## Which biaxial strain in the (001) plane gives TiAl (P4/mmm) the product of resistivity and mean free path we want

What biaxial strain in the (001) plane puts the product of resistivity and mean free path of TiAl (P4/mmm) at 8.876 ×10⁻¹⁶ Ω m²? Within 0.050 ×10⁻¹⁶ Ω m² is good enough. We try settings one by one with optB88-vdW in VASP. We can't pick any setting we like. We can run at -3, -1.5, 0, +1.5 and +3 %, and only there.

The first run is at +3 %, and it gives 9.166 ×10⁻¹⁶ Ω m². The first run used the extreme setting. Its value came out too high. That leaves one direction. We try 0 % and get 8.893 ×10⁻¹⁶ Ω m². Close enough to 8.876 ×10⁻¹⁶ Ω m². We can stop.